## Locating the strain along [010] under uniaxial stress at which Zr3HfSe12 (Cm) attains a prescribed mean nearest-neighbour distance

Calculations with r2SCAN+D3(BJ) in the unnamed code are used to determine the strain along [010] under uniaxial stress at which Zr3HfSe12 (Cm) attains a mean nearest-neighbour distance of 2.531 Å, to within 0.001 Å. Only the settings -3, -1.5, 0, +1.5 and +3 % are open to calculation, which means that the value in question has to be located within this fixed set.

The search opens with a run at 0 %, which gives 2.535 Å.

It is known that stretching a crystal usually moves its atoms apart. With the current value too high, this fixes the side on which the search must continue, and the run with −1.5 % returned 2.531 Å.

The result falls within the tolerance of the target, and the search is complete after two runs.